Which of 13 films that contain fluorine reaches an ionisation energy of 7.12 eV within 0.20 eV? I address this with r2SCAN calculations in VASP, one candidate after another. Before these calculations, I relaxed the crystal structures with a different method, PBEsol. Earlier calculations give the band gap for each candidate, as summarised below.

| candidate | crystal structure | film | band gap (eV) |
|---|---|---|---|
| SrZnAsF(100) | – | 8 Å, As at the surface | 1.469 |
| LiAlF4(110) | – | 9 Å, F at the surface | 7.523 |
| AgHF2(11-20) | R-3m | 9.3 Å | 2.181 |
| Si3F(111) | – | 9 Å, H-capped, F at the surface | 1.107 |
| CaClF(111) | – | 8 Å, F at the surface | 5.460 |
| PbF2(010) | Pnma | 7.7 Å | 4.932 |
| ZrSiN2F2(010) | – | 7 Å, F at the surface | 3.150 |
| KSbF6(001) | Fm-3m | 13.6 Å | 6.129 |
| MgF2(001) | rutile | 10.7 Å | 6.945 |
| SrF2(311) | fluorite | 10.4 Å | 6.233 |
| CaHF(110) | half-Heusler | 11.5 Å | 4.560 |
| Sr3H2F4(111) | – | 10 Å, H at the surface | 4.962 |
| CaF2(111) | fluorite | 15.7 Å | 7.664 |

In earlier results for films that contain fluorine, candidates with a larger band gap mostly showed a higher ionisation energy. I choose the next candidate accordingly. I begin with Sr3H2F4(111) and find an ionisation energy of 5.88 eV. With the result below the target, I move to SrF2(311), whose band gap of 6.233 eV is larger. The calculation gives 7.26 eV. I therefore take this crystal as the one I was looking for, since its result meets the target within the tolerance. In total I made two runs.